Finding the strain along [110] under uniaxial stress that gives Ca3SbAs (Pm-3m) a chosen transverse strain

At what strain along [110] under uniaxial stress does the transverse strain of Ca3SbAs (Pm-3m) reach -0.34 %, within 0.07 %? Calculations with PET-OMat-S in UPET answer this. Each run must use one of the listed settings. These are -2.4, -1.2, +1.2 and +2.4 %.

At +2.4 %, the first run gives -0.67 %. Our value is too low. Because a crystal that is stretched in one direction usually shrinks across it, the search moves toward -1.2 %. That run gives 0.35 %. The linear estimate from the last two runs is +1.2 %. Nearest to that is +1.2 %, which gives -0.34 %. The result matches -0.34 % within the tolerance. We stop here.